We look for the biaxial strain in the (010) plane that brings the mean nearest-neighbour distance of Ni3IrSi4 (Pm) to 2.3074 Å, to within 0.0007 Å, calculating with r2SCAN in VASP. The settings available for the runs were -1.5, -0.75, 0, +0.75 and +1.5 %, and no others.

Starting with 0 %, we get 2.3043 Å. The value so far is too low. Since stretching a crystal usually moves its atoms apart, the next setting should lie on the side that corrects this, so we try +0.75 %, which gives 2.3073 Å. With this result inside the tolerance, we can stop the search.